Finding the share of Sn replaced by Ge that sets the lattice parameter a of SnO2 (I4_1/amd)

The goal is a lattice parameter a of 4.05 Å for SnO2 (I4_1/amd), within 0.01 Å. We vary the share of Sn replaced by Ge and calculate with revPBE+D3(BJ) in CP2K 2026.2. Calculations are available only at 0, 25, 50, 75 and 100 %.

The first run, at 100 %, gives 3.76 Å.

The search began at an end of the available settings. That result falls short of the target. The next candidate is 75 %, on the only side left. It yields 3.84 Å.

Drawing a straight line through the last two results points to about 9 %. At the nearest setting, 0 %, the result is 4.05 Å.

The target is reached within the tolerance. In total, three runs were made.